Our question is simple to state: what pressure brings the lattice parameter a of Mg2ZnSnO4 (I4mm) to 3.033 Å, to within 0.002 Å? Calculations with PBEsol in Quantum ESPRESSO 7.5 will tell us. Runs are available at 0, 2, 4 and 6 GPa and at no other settings.

We start at 0 GPa and get 3.079 Å. The value so far is too high. We know that pressure usually shortens the lattice parameters, so the next setting to try is 2 GPa. It gives 3.062 Å. Drawing a straight line through the last two results, we expect the target near 5.4 GPa. We run at 6 GPa, the closest setting we can use, and get 3.032 Å. With 3.032 Å at 6 GPa, the target is met, and the search is done after three runs.